In this exercise we search among 8 crystals that contain barium for one whose formation energy is -2.60 eV/atom within 0.07 eV/atom. Each candidate is calculated in turn with PBEsol in VASP.

The volume per atom of every candidate is already known from earlier calculations, and the values are collected in the following table.

```
candidate	structure	volume per atom (Å³)
Ba2TiSnSe6	P4/mmm	27.3
Ba2AuSbS4	Pmmm	27.8
BaSrPb2S6	I-42m	27.9
BaLiBi	P6_3/mmc	32.1
BaIr2B2	I4/mmm	17.3
Ba2LuSbO6	Fm-3m	14.4
BaSrCrO3	Imm2	15.8
Ba4S3O	Pm-3m	29.5
```

Among crystals that contain barium, earlier results show that a larger volume per atom mostly goes with a higher formation energy. This trend helps us decide which candidate to try next. The search opens with BaIr2B2, whose formation energy is -0.49 eV/atom. Since the result is too high, we choose Ba2LuSbO6, whose volume per atom of 14.4 Å³ is smaller. The calculation gives -2.84 eV/atom. From a linear estimate through the last two results, the target should lie at a volume per atom near 14.7 Å³. Of the candidates still open, BaSrCrO3 at 15.8 Å³ is nearest. It gives -2.32 eV/atom. We now check whether any candidate remains worth computing. The results collected so far, interpreted through the rule that guided the search, indicate that the wanted crystal has a volume per atom between 14.4 Å³ and 15.8 Å³. Among the untried candidates there is none with a volume per atom in that range, so the search for -2.60 eV/atom ends here after three runs. The closest value we reached was -2.84 eV/atom, belonging to Ba2LuSbO6.